## Screening crystals of space group P3m1 by formation energy

A formation energy of -3.47 eV/atom is wanted, within 0.05 eV/atom. The candidates are 8 crystals of space group P3m1. Each is calculated in turn, with MACE-MPA-0 in MACE. The table below gives the known mean atomic mass of every candidate.

| candidate | mean atomic mass (u) |
|---|---|
| SiPbC2 | 64.83 |
| Al2Ga6As7N | 63.17 |
| Hf3Nb2 | 144.26 |
| Ga3AsPN | 54.85 |
| LaScO3 | 46.37 |
| TaRuCN | 77.01 |
| YGa7P8 | 51.55 |
| Ta3Nb5N8 | 69.96 |

Among crystals of space group P3m1, a higher mean atomic mass has mostly been found together with a higher formation energy. The choice of candidates is guided by this. First, Al2Ga6As7N is calculated. The result is -0.32 eV/atom. Too high a value is found. Next comes LaScO3, whose mean atomic mass is lower, at 46.37 u. The result is -3.49 eV/atom. The crystal sought has therefore been found.